Crystals that contain silicon selected by mean nearest-neighbour distance

This section identifies which of 9 crystals that contain silicon has a mean nearest-neighbour distance of 1.84 Å, within 0.01 Å. The mean nearest-neighbour distance is calculated for one candidate at a time with PBEsol in VASP.

Already known for all candidates is the mean atomic mass, shown in the table below.

```
candidate	mean atomic mass (u)
Si5Sn2C (Cmm2)	48.73
ZrSi4Ge5 (I-4m2)	56.67
ZnSiB2C (Pmn2_1)	25.42
HfTi2VSi4 (Pmm2)	54.69
NiRuSiGe (Pm)	65.12
VCoSi4 (R-3m)	37.04
Ni2Pt4Si3 (Amm2)	109.11
ZrTi2WSi4 (Pmmm)	60.39
Si3GeSnPb3 (Cm)	112.15
```

Earlier results for crystals that contain silicon show that those with a higher mean atomic mass mostly have a larger mean nearest-neighbour distance. This trend guides the choice of candidates.

1. The initial calculation, for ZrSi4Ge5, yields 2.42 Å.
2. Since the result is too high, ZnSiB2C is chosen next for its lower mean atomic mass (25.42 u). Its calculation yields 1.84 Å.

With its result inside the tolerance, this crystal is the one sought, and no further candidates are examined.